The question is which of 14 crystals that contain indium reaches an effective hole mass of 0.44 mₑ, within 0.05 mₑ. I compute the candidates one by one with PBE in VASP 6.6.1.

Earlier calculations provide the band gap for each candidate, as follows.

```
candidate,structure,band gap (eV)
AlIn5AsP5,P1,0.697
In4Te2SeS,Pm,0.715
Al5In2As5P2,R3m,0.762
Al3In3SbAs3P2,P31m,0.602
AlIn3BP5,Cm,0.409
In2TeSe,Pmn2_1,0.643
ScInCu2O4,P-3m1,0.629
ScInN2,C2/c,1.549
YSc4AlInN7,Imm2,0.691
YScAl8In2N12,Cm,2.460
YGa2InN4,Cm,0.577
Sc10GaInN12,C2/m,0.440
Y2InN3,C2/m,1.603
Sc3Zn2InO8,Cm,2.228
```

I chose candidates with this in mind: among crystals that contain indium, earlier results show that the effective hole mass is mostly larger where the band gap is larger. The first candidate is AlIn3BP5, with an effective hole mass of 0.20 mₑ. To bring the value up, I pick ScInCu2O4, with a larger band gap (0.629 eV), and get 2.90 mₑ. A linear estimate from the last two results points to a band gap near 0.429 eV. The closest remaining candidate is Sc10GaInN12, at 0.440 eV, which gives 0.41 mₑ. It matches the target of 0.44 mₑ, so the search ends with this crystal.